Setting biaxial strain in the (001) plane so that Sr2MgWO6 (Fm-3m) has the wanted band gap

Question: at which biaxial strain in the (001) plane does the band gap of Sr2MgWO6 (Fm-3m) reach 3.113 eV, within 0.010 eV? Answered with r2SCAN calculations in VASP 6.6.1. The available settings are 0, +1.2, +2.4 and +3.6 %, and no runs can be made at other values.

First run at 0 %: 3.258 eV. The first run used a setting at one end of the available range, and its value came out too high. Only settings on one side remain, so the next run uses +1.2 %. It gives 3.178 eV. A straight line through the last two runs reaches the target at about +2.2 %. Nearest available setting: +2.4 %, giving 3.113 eV. This meets the target within the tolerance, and no further runs are needed.